Locating a crystal with a specified electron affinity among films that contain arsenic

Among 8 films that contain arsenic, we look for one whose electron affinity lies within 0.020 eV of 4.020 eV. The calculations use GPAW 26.7.0 at the SCAN level, one candidate at a time. All structures were first relaxed with PBE and then used unchanged in the calculations. For reference, the table below lists the band gap of every candidate, taken from earlier calculations.

| candidate | crystal structure | film | band gap (eV) |
|---|---|---|---|
| AlGa2AsP2(11-20) | P3m1 | 4.0 Å | 2.2 |
| Ga4In2SbAsP4(100) | – | 8 Å, Sb at the surface | 1.4 |
| Al2Ga3As5(100) | Imm2 | 4.1 Å | 2.0 |
| Ga3AlAs4(010) | Cm | 6.1 Å | 1.1 |
| AlGa2As3(11-20) | P3m1 | 8.1 Å | 1.3 |
| Al2GaAs2P(010) | Imm2 | 18.0 Å | 1.3 |
| Al3As2P(11-20) | P3m1 | 8.0 Å | 1.5 |
| In3SbAs2(110) | – | 13 Å, Sb at the surface | 0.4 |

The choice of candidate is guided by earlier results for films that contain arsenic: in these, the band gap and electron affinity mostly move in opposite directions, so a larger band gap points to a smaller electron affinity. First, Ga4In2SbAsP4(100) is calculated, giving 3.833 eV. As the value falls short of the target, a crystal with a smaller band gap is chosen next. This is Ga3AlAs4(010), at 1.1 eV, and the result is 4.484 eV. As the value exceeds the target, a crystal with a larger band gap is chosen next. This is AlGa2As3(11-20), at 1.3 eV, and the result is 4.010 eV. The value is close enough to 4.020 eV, so this is the crystal required.